Tuning the density of states near the Fermi level of Li3Cd (Fm-3m) by varying the thickness of a film with (110) faces

At what thickness of a film with (110) faces does the density of states near the Fermi level of Li3Cd (Fm-3m) reach 0.562 states/eV per atom, to within 0.005 states/eV per atom? We answer this with calculations using PBEsol in GPAW 26.7.0. Calculations are possible at 7, 9.3, 11.6 and 13.9 Å, but not at any setting in between.

Starting at 13.9 Å, we obtain 0.487 states/eV per atom. At the extreme setting the value is too low. With no setting further out to try, the search has to continue on the opposite side, and 11.6 Å is the next candidate. Its result is 0.492 states/eV per atom. The last step went in the right direction but not far enough, so the next run is at 9.3 Å. It gives 0.563 states/eV per atom. This is within the tolerance, so the search stops here.